## Setting the minimum direct gap of Sn2SO (single layer) by varying the biaxial strain in its plane

The aim is the biaxial strain in its plane at which Sn2SO (single layer) has a minimum direct gap of 1.696 eV, to within 0.010 eV. Calculations use PBEsol in Quantum ESPRESSO. The choice is limited to -2, -1, 0, +1 and +2 %, since calculations are possible at these settings and at no others.

The first run, at −2 %, gives 1.433 eV. The first run used the setting at one end of the range, and its result was too low. Only settings on one side remain, so the next run used 0 %, which gave 1.543 eV.

Drawing a straight line through the last two results puts the target near +2.8 %. The run at +2 %, the nearest setting, gives 1.698 eV. This is within the tolerance. The search is complete after three runs.